This section describes a search for the biaxial strain in the (100) plane that brings the in-plane stress of AlWMo2 (P2/m) to −3.75 GPa, within a tolerance of 0.70 GPa. All runs used r2SCAN in VASP 6.6.1. Runs could be performed only at -1.6, -0.8, +0.8 and +1.6 %.

At +1.6 %, the first calculation yields 6.96 GPa. Our value is too high. We know that more stretching needs more tensile stress, so the next setting to try is −0.8 %, and it yields −3.62 GPa. That result lies within the tolerance, so the search stops after two runs.